To find which of 11 sheets that contain selenium has a minimum direct gap of 1.678 eV within 0.060 eV, we run rSCAN calculations in GPAW 26.7.0, one candidate at a time. The mean nearest-neighbour distance of every candidate is already known from earlier calculations. The table below collects these values.

```
candidate  mean nearest-neighbour distance (Å)
Ge2Se3S                                 2.4846
HfTeSe                                  2.7449
GaInSe2                                 2.5607
Ga2SeS                                  2.4042
Bi2Se3                                  2.9032
ZrSeS                                   2.6068
In2SeS                                  2.5847
Sn2Se3S                                 2.6489
GaInSeS                                 2.5013
SnSe                                    2.6981
GaSe                                    2.4531
```

Looking at earlier results for sheets that contain selenium, a larger mean nearest-neighbour distance usually comes with a smaller minimum direct gap. The search makes use of this.

Starting with In2SeS, the calculation gives 2.125 eV. That is too high, so we turn to a crystal with a larger mean nearest-neighbour distance: SnSe, whose mean nearest-neighbour distance is 2.6981 Å. It gives 1.692 eV. So this crystal is the one sought, found in two runs.